Target: a band gap of 0.597 eV, within 0.080 eV, among 13 crystals that contain aluminium. Candidates are run one by one with LDA in CP2K. Structural relaxation used a different method, PBE.

The mean atomic mass of each candidate is already known:

| candidate | structure | mean atomic mass (u) |
|---|---|---|
| AlTlAsP | Pm | 84.3 |
| ScAlIn2N4 | P2/c | 44.7 |
| Y2Al3GaN6 | Cm | 34.4 |
| Al2AsP | P-4m2 | 40.0 |
| AlGaIn3Sb5 | Cm | 105.0 |
| Al2Ga3InAs6 | C2 | 69.0 |
| AlGa5PN5 | Cm | 39.7 |
| Al5In | C2/m | 41.6 |
| Al2GaIn2Sb5 | Imm2 | 96.2 |
| Al5GaN6 | Cm | 24.1 |
| Al3In5N8 | Cm | 47.9 |
| AlNi2SbO6 | R3 | 36.2 |
| Al4Ga3As7 | R3m | 60.1 |

The choice is guided by earlier results for crystals that contain aluminium: where the mean atomic mass is higher, the band gap is mostly smaller. For ScAlIn2N4, the first candidate, the result is 1.696 eV. The result exceeds the target, so the search moves to a higher mean atomic mass: Al2Ga3InAs6 (69.0 u) yields 0.305 eV. The last two results, on a straight line, call for a mean atomic mass near 63.9 u. Al4Ga3As7 comes closest with 60.1 u and gives 0.606 eV. This is the crystal that was sought, and the search ends.